### Screening crystals of three elements for a wanted formation energy

Target: a formation energy of −2.4553 eV/atom, within 0.0900 eV/atom, for one of 10 crystals of three elements. Calculations are done one at a time with PBEsol in VASP.

Earlier calculations give the mean nearest-neighbour distance of each candidate:

| candidate | structure | mean nearest-neighbour distance (Å) |
|---|---|---|
| BaW2O6 | C2/m | 1.9933 |
| Zr4AlIn | P-6m2 | 2.8577 |
| SrWSe4 | I4_1/a | 2.4625 |
| Ge5Sn2Pb | P3m1 | 2.5798 |
| ZrAlPd | Imma | 2.7230 |
| KAlSe2 | C2/c | 2.6328 |
| NiAuSn4 | P4/mmm | 2.7484 |
| NbAlFe2 | Heusler | 2.5321 |
| HfSi3O8 | R3m | 1.6395 |
| ScAuS2 | R-3m | 2.3416 |

Choice of candidate uses a trend from earlier results: among crystals of three elements, those with a larger mean nearest-neighbour distance mostly have a higher formation energy. Run 1 is Ge5Sn2Pb. Result: 0.1609 eV/atom. To bring the value down, HfSi3O8 is chosen (mean nearest-neighbour distance 1.6395 Å, smaller). Result: −2.9445 eV/atom. The result lies below the target. The next candidate therefore has a larger mean nearest-neighbour distance: BaW2O6, at 1.9933 Å, which gives −2.4383 eV/atom. This is the crystal that was looked for, so the search stops here.